A minimum direct gap of 2.21 eV, within 0.10 eV, is to be found among 13 crystals that contain barium. Calculations with PW91 in GPAW are carried out for one candidate at a time. The crystal structures had been relaxed beforehand with PBE. The table below lists the known mean atomic mass of each candidate.

\begin{tabular}{lrr}
\hline
candidate & structure & mean atomic mass (u) \\
\hline
BaCaHf2O6 & Pmm2 & 63.0 \\
BaCaZr2O6 & Pmm2 & 45.6 \\
Ba2ZrPbO6 & P4/mmm & 66.9 \\
BaCu2PI & I4mm & 84.5 \\
BaSr2MgGe2O8 & P-3m1 & 43.6 \\
BaAg2SnSe4 & I222 & 98.5 \\
BaTiO3 & P4mm & 46.6 \\
BaSr2MgSi2O8 & P-3m1 & 37.2 \\
BaZrO3 & cubic perovskite & 55.3 \\
BaCaZr2O6 & Imm2 & 45.6 \\
BaCaTi2O6 & Pmm2 & 36.9 \\
Ba2HfO4 & I4/mmm & 73.9 \\
BaSr2MgSn2O8 & P-3m1 & 50.2 \\
\hline
\end{tabular}

For crystals that contain barium, a higher mean atomic mass has mostly been found to go with a smaller minimum direct gap in earlier results, and the choice of the next candidate is guided accordingly.

The search begins with BaAg2SnSe4, and its minimum direct gap is found to be 0.41 eV.

Since the value falls short of the target, a candidate with a lower mean atomic mass is chosen, namely Ba2ZrPbO6 (66.9 u). The calculation yields 1.54 eV.

From a straight line through the two most recent results, a mean atomic mass of about 48.2 u is expected to meet the target. The next candidate is BaTiO3, whose mean atomic mass of 46.6 u comes closest, and the result is 2.25 eV.

This crystal is therefore the one that was sought, and the search ends.